The task is to determine the biaxial strain in its plane that brings the electron affinity of SnSe2 (single layer) to 5.303 eV, allowing a deviation of 0.010 eV. Each run is a PBEsol calculation in GPAW 26.7.0. Consider only 0, +1.5, +3 and +6 %, since runs at any other setting are not possible here.

A first calculation at +3 % gives 5.379 eV. The value is above the target, and a single point gives no direction. We therefore try 0 %, which gives 5.229 eV. The line through the two most recent results meets the target at roughly +1.5 %. Rounded to an available setting, this is +1.5 %, giving 5.308 eV. Since this agrees with the target 5.303 eV within the tolerance, the search stops here.